# Films that contain silicon: looking for a chosen ionisation energy

The question now is which of 15 films that contain silicon has an ionisation energy of 4.67 eV, to within 0.20 eV. I calculate the ionisation energy with HSE06@PBE in GPAW, one candidate at a time. Before these calculations, the structures had been relaxed with another method, namely r2SCAN. From earlier calculations I already know the band gap of each candidate:

```
candidate	crystal structure	film	band gap (eV)
Si2N2O(110)	Cmc2_1	14.2 Å	5.3
ZrSiO4(110)	I4_1/amd	9.4 Å	6.3
ZnSiAsP(010)	Cc	3.9 Å	2.0
SiGe2(100)	C2/m	5.9 Å, H-capped	2.1
Si3As3N(0001)	P6_3/m	5.7 Å	1.6
NaLiSiH6(110)	F-43m	7.5 Å	2.7
SiGe3(11-20)	R3m	7.9 Å, H-capped	1.8
SiO2(100)	rutile	8.4 Å	6.7
Rb2SiF6(110)	Fm-3m	8.9 Å	8.6
SiGe5(100)	I-4m2	4.0 Å, H-capped	2.7
Si3Sn(100)	P2/m	17.1 Å, H-capped	0.9
MgSiO3(001)	C2/c	4.9 Å	5.1
Ge2SiN4(010)	P2_1/m	7.6 Å	2.3
Si3Ge2(001)	C2/m	10.7 Å, H-capped	1.9
LaTaSiGeO8(100)	I-4m2	6.9 Å	4.8
```

Among films that contain silicon, a larger band gap has mostly gone with a higher ionisation energy in earlier results, so I let that steer the search. My first choice is Si3As3N(0001), with a result of 5.74 eV. Since the value lies above the target, I choose a crystal with a smaller band gap. This is Si3Sn(100) (0.9 eV), which gives 4.63 eV. That is within the tolerance, so this is the crystal I was looking for.